The aim is to find the biaxial strain in the (001) plane at which Nb (bcc) has a density of 8.715 g/cm³, to within 0.010 g/cm³. Calculations were carried out with PET-OMAD-S in UPET 0.3.1. The setting may take the values -1.5, -0.75, 0, +0.75 and +1.5 % and no others.

The search begins at 0 %, where the result is 8.795 g/cm³. The result up to this point is too high. Given that stretching a crystal usually lowers its density, the setting +1.5 % is taken next, and it gives 8.694 g/cm³.

With the target bracketed by 0 % and +1.5 %, a run at +0.75 %, between the two, gives 8.746 g/cm³. Neither +0.75 % nor +1.5 %, the two neighbouring settings whose results enclose 8.715 g/cm³, comes within the tolerance. The nearer result belongs to +1.5 % and amounts to 8.694 g/cm³. A linear estimate between the two points gives about +1.20 % for the target.